## Searching crystals of space group Pmn2_1 for a wanted minimum optical phonon frequency

Goal: a minimum optical phonon frequency of 103.81 cm⁻¹, within 2.00 cm⁻¹, among 12 crystals of space group Pmn2_1. Method: SevenNet-0 in SevenNet, applied to one candidate after another.

The bulk modulus of every candidate is known from earlier calculations. Here they are.

```
candidate   bulk modulus (GPa)
CoPtSiGe                 147.4
Ru2AsP                   145.3
TiCo2MoSi2               214.9
Al2SeS                    18.4
PtRuRe2Si2               123.8
NiRuSi2                  165.1
InNi2Sb                  107.1
ScMnNi2P2                142.9
ZrTiSi2                  137.9
KLaC2O6                   40.9
CoAg2GeSe4                39.8
Ti2Pd2SiGe               148.7
```

The trend holds within crystals of space group Pmn2_1. Earlier results link a higher bulk modulus to a higher minimum optical phonon frequency in most cases. So the bulk modulus guides the choice.

We start with NiRuSi2. The result is 97.05 cm⁻¹.

The result is too low. TiCo2MoSi2 has a higher bulk modulus, namely 214.9 GPa. It comes out at 104.00 cm⁻¹.

This crystal is the one sought. The search took two runs.